This section searches 9 crystals of three elements for a crystal with an electronic permittivity of 2.625, allowing a deviation of 0.100. Calculations with PBE in VASP are carried out for one candidate after another. From earlier calculations, the band gap is known for every candidate. The values are shown below.

```
candidate	band gap (eV)
ZrTiO4 (P-42_1m)	2.264
ScAlN2 (R3m)	2.992
Zn5CdS6 (P31m)	1.831
Mg4HgTe5 (Imm2)	1.329
Ca3PI3 (Pm-3m)	1.341
CsAlO2 (Fd-3m)	4.275
Si2SnO6 (C222)	3.175
SnSiO4 (I-4)	3.166
Na2TeO4 (Fddd)	2.280
```

Earlier results for crystals of three elements show that those with a larger band gap mostly have a lower electronic permittivity. This guides the choice of candidates.

The first candidate is Zn5CdS6, whose electronic permittivity comes out as 5.901.

This is too high, so the next candidate should have a larger band gap: Si2SnO6, with 3.175 eV. It gives 2.561.

This is close enough to the target of 2.625, and the search among the crystals ends here.